For CdSe (zinc blende), the share of Cd replaced by Mg is sought at which the volume per atom comes to 28.03 Å³, with a tolerance of 0.10 Å³. Each run is an HSE06 calculation in the unnamed plane-wave code. Calculations are available only at 0, 33.3, 50, 83.3 and 100 %.

The search starts at 83.3 %, where the result is 26.79 Å³. The result lies below the target. To find out which way to move, a second run is made at 50 %, giving 27.63 Å³.

A linear estimate from the last two runs places the target near 34 %. The closest setting that can be used is 33.3 %, and it yields 28.07 Å³. This lies within the tolerance, and the search ends after three runs.